### Screening of crystals of three elements for a target value of elastic constant C44

For 15 crystals of three elements, the task is to find one whose elastic constant C44 equals 161.01 GPa within 6.00 GPa, by calculating the elastic constant C44 of single candidates in SevenNet with SevenNet-l3i5.

Earlier calculations provide the volume per atom for every candidate, as shown below.

| candidate | structure | volume per atom (Å³) |
|---|---|---|
| MgZn2S3 | P3m1 | 21.160 |
| Si7GeC8 | P3m1 | 10.713 |
| MgSc3C | Pm-3m | 19.349 |
| Ta6HgSn | Pm-3 | 18.854 |
| Ta6CuAu | Pm-3 | 17.558 |
| Co5CuRu | P-6m2 | 11.667 |
| CrAl10W | P312 | 15.204 |
| Mn2FeSi | Heusler | 10.979 |
| LaCo3Si2 | P6/mmm | 14.595 |
| Ta2MnFe | P4/mmm | 14.052 |
| ZnAlRe2 | P4/mmm | 14.674 |
| Co2RhIr | P3m1 | 12.799 |
| ErYAg6 | R-3m | 20.827 |
| FeCo2Ni | P4/mmm | 10.332 |
| Ca3ZnO4 | Pm-3m | 13.222 |

Earlier results for crystals of three elements show that those with a larger volume per atom mostly have a lower elastic constant C44. This is used to guide the choice of candidates.

1. LaCo3Si2 was calculated first and yielded 69.33 GPa.
2. To bring the value up, the next pick had a smaller volume per atom. It was FeCo2Ni, whose volume per atom was 10.332 Å³, and the result was 160.31 GPa.

The target of 161.01 GPa is thereby met within the tolerance, and this crystal is identified as the one sought.